Calculations with LDA in GPAW 26.7.0 are made for one candidate at a time to find which of 12 crystals of four elements has an effective electron mass of 0.539 mₑ to within 0.020 mₑ.

The band gap of each candidate is known from earlier calculations and is listed below.

| candidate | structure | band gap (eV) |
|---|---|---|
| In2Au2Se3S | C2 | 0.68 |
| MgCdHgS3 | P3m1 | 0.69 |
| Al2Cu2Se3S | C2 | 1.18 |
| CsRbMgSe2 | P-4m2 | 1.35 |
| LaYH6O6 | P-6 | 3.78 |
| GaCu2BSe4 | I-4 | 1.00 |
| Zn8Te2Se3S3 | P3m1 | 0.31 |
| GePbTeSe | R3m | 0.32 |
| BaSrTi2O6 | P4/mmm | 1.81 |
| Ga3InSeS3 | P3m1 | 1.07 |
| Al2CuAgS4 | I-4 | 1.71 |
| ZrSnPb2O6 | P4mm | 2.27 |

Earlier results for crystals of four elements show that those with a larger band gap mostly have a larger effective electron mass. This guides the choice of candidates. GaCu2BSe4 is calculated first and gives 0.108 mₑ. This is too low, so a crystal with a larger band gap is next: LaYH6O6, with 3.78 eV. It gives 0.552 mₑ. The value agrees with 0.539 mₑ within tolerance, which identifies this crystal as the one being searched for.